**A search of films that contain strontium for a given minimum direct gap**

Which of 11 films that contain strontium has a minimum direct gap of 2.7 eV, within 0.1 eV? The minimum direct gap is calculated for one candidate at a time with r2SCAN in the unnamed code.

For each candidate, the table lists the mean nearest-neighbour distance obtained in earlier calculations.

| candidate | crystal structure | film | mean nearest-neighbour distance (Å) |
|---|---|---|---|
| SrCaZn4P4(010) | C2/m | 8.0 Å | 2.486 |
| Sr3SiO(100) | Pnma | 3.5 Å | 2.575 |
| SrZrTiPbO6(100) | I-4 | 5.7 Å | 1.982 |
| SrCaTi2O6(100) | I-42m | 8.2 Å | 1.984 |
| Sr2Ca2BiSbO(100) | I4mm | 9.5 Å | 2.728 |
| Sr2TiSnO6(100) | I4/m | 5.6 Å | 2.007 |
| SrCa4O5(010) | C2/m | 3.4 Å | 2.162 |
| SrNiO3(10-10) | P6_3mc | 9.3 Å | 2.000 |
| SrAlGaS4(100) | P4/nbm | 11.0 Å | 2.382 |
| Sr2MgSb2(100) | Cmc2_1 | 4.7 Å | 2.951 |
| Sr3Al2O6(101) | I4/mmm | 3.7 Å | 1.990 |

The choice of candidates is guided by a trend seen in earlier results for films that contain strontium: where the mean nearest-neighbour distance is larger, the minimum direct gap is mostly smaller.

Starting with SrZrTiPbO6(100), the calculated minimum direct gap is 3.8 eV. Since the value is too high, the next crystal should have a larger mean nearest-neighbour distance. The choice is SrCa4O5(010), at 2.162 Å, and it yields 2.7 eV. The deviation is within the tolerance. The crystal sought has therefore been found after two runs.